We search 10 crystals of space group Pm for one with a minimum direct gap of 0.54 eV, allowing 0.08 eV either way. Each candidate is calculated on its own, with PBEsol+D3 in GPAW. Keep in mind that the structures were first relaxed with PBEsol, and only then were the values calculated with another method.

For every candidate, the mean atomic mass is known in advance:

```
candidate   mean atomic mass (u)
Al2GaInO6                   33.5
Mg2ZnCdO4                   36.3
ZnGa6SiN8                   39.0
Si5GeN8                     23.2
GaInAsP                     72.6
Ga3AlN4                     36.5
Zn3CdSeS3                   60.5
Al3Ga2InP6                  43.4
Mg4ZnCdAs4                  57.5
Al2GaInSe6                  71.2
```

For crystals of space group Pm, a higher mean atomic mass mostly goes with a smaller minimum direct gap, as earlier results show. That helps us decide which candidate to try.

1. Our first candidate, ZnGa6SiN8, gives 1.63 eV.
2. The value is above the target. We move to a higher mean atomic mass and pick Mg4ZnCdAs4, with 57.5 u, which gives 0.50 eV.

That is the crystal we wanted. The search ends here.